This section searches for the biaxial strain in the (001) plane that gives Pd2As (Cmc2_1) an in-plane stress of -2.13 GPa, with a tolerance of 0.20 GPa. All runs use PBE, as implemented in VASP. Calculations are available only at -1.5, -0.75, +0.75 and +1.5 %.

The first run, at +1.5 %, gives 1.84 GPa. It is known that more stretching needs more tensile stress. With the value so far too high, the search moves to +0.75 %, which yields 0.96 GPa. From a linear estimate through the last two points, the target lies at about -1.88 %. The run at the nearest available setting, -1.5 %, gives -2.07 GPa. The result lies within the tolerance, so the search stops here.